This memo tracks a search: for InP (zinc blende), what pressure brings the volume per atom to 23.731 Å³ within 0.100 Å³? Each run uses PET-MAD-S 1.6 in UPET. Keep in mind that the calculations can only be done at 0, 2, 4 and 6 GPa.

First up is 2 GPa, giving 24.983 Å³. So far the result is too high. We know that pressure lowers the volume per atom, so that points to 4 GPa as the next setting. It gives 24.346 Å³. A linear estimate from the last two points puts the target near 5.9 GPa, so we run the closest setting, 6 GPa, and get 23.790 Å³. That is inside the tolerance, so the search stops here after three runs.